Using rVV10 in the unnamed code, we calculate the mean nearest-neighbour distance of 11 crystals of space group Cm one after the other until one of them comes within 0.0200 Å of 2.4936 Å. Each candidate's mean atomic mass is already available and is shown in the table.

```
candidate      mean atomic mass (u)
Sn3Pb3Te3SeS2                   125
WPbSe2S2                        102
ZrHf3Se12                        98
Sc4Te2Se3S                       70
Sn4Se7S                          88
TaMo3Se8                         92
Cd5Ge3O8                         57
TiSn2TeSeS4                      69
Ge2Sb4Te7Se                     115
GeSnSb4Te4Se4                   107
Ge2SnPbSe3S                      93
```

To choose among the candidates, we relied on a trend seen in earlier results for crystals of space group Cm: a higher mean atomic mass mostly comes with a larger mean nearest-neighbour distance. The first candidate is GeSnSb4Te4Se4, and its mean nearest-neighbour distance comes out as 2.9071 Å. The result is above the target. We therefore pick Sc4Te2Se3S, whose mean atomic mass is lower at 70 u, and obtain 2.7406 Å. Too high, so we move to a lower mean atomic mass. The candidate Cd5Ge3O8 has 57 u and gives 2.0151 Å. A straight-line estimate through the latest two results gives a mean atomic mass of about 66 u. Of the candidates not yet calculated, TiSn2TeSeS4 lies nearest, at 69 u, and yields 2.5728 Å. The search is stopped at this point. Taken together, the results and the search rule place the mean atomic mass of the wanted crystal between 57 u and 69 u, with 2.4936 Å as the aim. No untried candidate has a mean atomic mass inside that interval. The nearest value we obtained was 2.5728 Å, for TiSn2TeSeS4.